## Screening of crystals of four elements for a target band gap

Among 9 crystals of four elements, the aim was to find one with a band gap of 0.602 eV within 0.100 eV. The band gap was calculated for one candidate at a time with PBEsol in SIESTA. Structural relaxation had been carried out beforehand with r2SCAN, and those structures were used without change.

Known values of the mean atomic mass for all candidates were as follows.

```
candidate   structure  mean atomic mass (u)
LaYAl2O6       P2_1/c                    38
HfSi3Ge2N8         Pm                    37
Mg4PbTe4Se        R3m                    89
Ag3SeNO3          R3c                    58
Co2NiPtB4          Pm                    52
Sn4PbTe3S2       I4mm                   113
In2Au2SnSb        R3m                   144
Sr2Zr3SnO9     P4/mmm                    47
Sr2ZrHfP4        Imma                    71
```

Candidates were selected using the trend found earlier for crystals of four elements: a higher mean atomic mass mostly came with a smaller band gap.

A first calculation for Sr2ZrHfP4 yielded a band gap of 0.000 eV. The next candidate, Ag3SeNO3, was chosen for its lower mean atomic mass of 58 u, because the previous value was too low. It gave 0.588 eV. This matched the target of 0.602 eV within the tolerance, so this crystal was the one being looked for.